**Which value of the biaxial strain in the (0001) plane brings MgZn3O4 (P3m1) to the wanted in-plane stress**

To see where the in-plane stress of MgZn3O4 (P3m1) comes to −5.206 GPa within 0.500 GPa, I varied the biaxial strain in the (0001) plane and calculated each case with PBEsol in VASP. Of all the settings, only -2.4, -1.2, +1.2 and +2.4 % are open to me for runs.

At −1.2 %, the first result was −2.610 GPa.

The last result was too high, and since more stretching needs more tensile stress, −2.4 % was the sensible next setting. That run gave −5.377 GPa.

This is close enough to −5.206 GPa, and the search ended with that run.